**Search among crystals of space group Cm that contain selenium for a wanted Debye temperature**

Question: which of 11 crystals of space group Cm that contain selenium has a Debye temperature of 154.0 K, within 3.0 K? The Debye temperature is calculated for one candidate at a time with PET-OMat-S+D3(BJ) in UPET.

Mean nearest-neighbour distance of each candidate, from earlier calculations:

```
candidate      mean nearest-neighbour distance (Å)
InBi2SbTe3Se3                                 2.87
Cd3PbSe4                                      2.68
ZnCd5SeS5                                     2.48
Mg3Zn3Te2Se4                                  2.52
Cd4HgTe2Se3                                   2.69
CsRbK2Se6                                     2.81
Zn2Hg3Te4Se                                   2.64
Zn3HgSe4                                      2.48
K2Na2H4SeS3                                   1.86
Cd3HgTe3Se                                    2.75
Cd4HgTeSe4                                    2.67
```

Among crystals of space group Cm that contain selenium, those with a larger mean nearest-neighbour distance have mostly had a lower Debye temperature in earlier results. The choice follows this trend.

The first candidate, Zn2Hg3Te4Se, gives 159.8 K. A larger mean nearest-neighbour distance should lower the result. Candidate Cd4HgTe2Se3 (2.69 Å) gives 152.7 K. The target was 154.0 K, and this crystal meets it. Search stopped after two runs.